**A target volume per atom among crystals with the spinel structure**

The goal is to find, among 11 crystals with the spinel structure, one with a volume per atom of 9.3 Å³ to within 0.5 Å³. We compute the volume per atom candidate by candidate, using PBEsol in the unnamed plane-wave code.

Here is the mean atomic mass of each candidate, which is already known:

\begin{tabular}{lr}
\hline
candidate & mean atomic mass (u) \\
\hline
CdNi2O4 & 41.97 \\
Cr2NiO4 & 32.38 \\
MgV2O4 & 27.17 \\
Ga2CoO4 & 37.48 \\
MnIn2O4 & 49.80 \\
Y2CdS4 & 59.78 \\
In2HgS4 & 79.78 \\
MgIn2S4 & 54.60 \\
MgAl2O4 & 20.32 \\
In2FeS4 & 59.10 \\
MgTi2O4 & 26.29 \\
\hline
\end{tabular}

So for crystals with the spinel structure, earlier results say the mean atomic mass and the volume per atom mostly rise together. A higher mean atomic mass tends to mean a larger volume per atom, and we pick on that basis. We start with MgIn2S4, whose volume per atom comes out as 22.2 Å³. That is too high, so a crystal with a lower mean atomic mass comes next: MgAl2O4, with a mean atomic mass of 20.32 u. It gives 9.5 Å³. So the search is over, since this crystal is the one being looked for.